# A search over the biaxial strain in the (0001) plane for a target mean nearest-neighbour distance of GaAlN2 (P3m1)

This search targets a mean nearest-neighbour distance of 1.899 Å (within 0.001 Å) for GaAlN2 (P3m1) by varying the biaxial strain in the (0001) plane. All runs use r2SCAN in GPAW. The settings available to me were -2.4, -1.6, -0.8 and 0 %, and I have no results in between.

The initial run at 0 % gives a value of 1.911 Å. At this point my result was too high. It is known that stretching a crystal usually moves its atoms apart, so the next setting I chose was -0.8 %, and it yielded 1.905 Å. A straight line through the last two runs reaches the target at about -1.60 %. The nearest available setting is -1.6 %, which gives 1.899 Å. This matches the target of 1.899 Å within the tolerance, so I stopped the search after three runs.